Calculations with the unnamed code at the PBEsol level were used to find the biaxial strain in the (10-10) plane for which the in-plane stress of ZnTe (wurtzite) lies within 0.20 GPa of −1.85 GPa. I could run the calculations only at the following settings: -2.4, -1.2, +1.2 and +2.4 %.

A first run at −2.4 % resulted in −2.38 GPa.

It is known that more stretching needs more tensile stress. Because the current value was too low, this pointed to −1.2 % as the next setting, and the run there gave −1.16 GPa.

The search ended without a match. The target of −1.85 GPa falls between the results for the neighbouring settings −2.4 % and −1.2 %, but both lie outside the tolerance. I report −2.4 % as the closest, at −2.38 GPa, and linear interpolation places the target near −1.9 %.